## Selection of crystals of space group P6_3/mmc that contain germanium by density

Which of 12 crystals of space group P6_3/mmc that contain germanium has a density of 5.1 g/cm³, within a tolerance of 0.2 g/cm³? To answer this, the density is computed for each candidate in turn with PBE in VASP. The mean atomic mass of each candidate is already known and is listed in the following table.

| candidate | mean atomic mass (u) |
|---|---|
| Li9Ge4 | 27.2 |
| GeO2 | 34.9 |
| YCdGe | 91.3 |
| InGe2N | 68.5 |
| Ti3SiGe2 | 52.8 |
| TaGe | 126.8 |
| LaCrGe3 | 81.8 |
| MgScGe | 47.3 |
| MnNiGe | 62.1 |
| TiGe | 60.2 |
| ScGaGe | 62.4 |
| Ga2GeC | 56.0 |

For crystals of space group P6_3/mmc that contain germanium, the mean atomic mass and the density have been found to rise together in most cases, which informs the selection of the next candidate.

For Ga2GeC, the first candidate, the density is found to be 6.3 g/cm³.

Because this value is above the target, the next calculation concerns GeO2, whose mean atomic mass is lower, at 34.9 u. It returns 2.7 g/cm³.

A straight line through the last two results places the target at a mean atomic mass of about 49.0 u. Among the remaining candidates, MgScGe comes nearest, with 47.3 u, and gives 4.1 g/cm³.

According to a straight line through the two most recent results, the target corresponds to a mean atomic mass of about 56.2 u. The candidate closest to this value is Ti3SiGe2, with 52.8 u, and it produces 5.1 g/cm³.

With this value the search is complete, as this crystal meets the requirement.